## Finding the pressure that gives Na3CuI4 (R-3m) a target density

For Na3CuI4 (R-3m), the pressure is changed until the density comes to 4.387 g/cm³, within 0.020 g/cm³. Method: PBE. Program: SIESTA. Runs are available only at 0, 0.5, 1, 1.5 and 2 GPa.

Starting at 0 GPa gives 4.211 g/cm³. Current value: too low. It is known that pressure raises the density. That points to 1 GPa, which gives 4.398 g/cm³. This is within the tolerance. The search ends. An interpolation between the runs puts exactly 4.387 g/cm³ at about 0.941 GPa.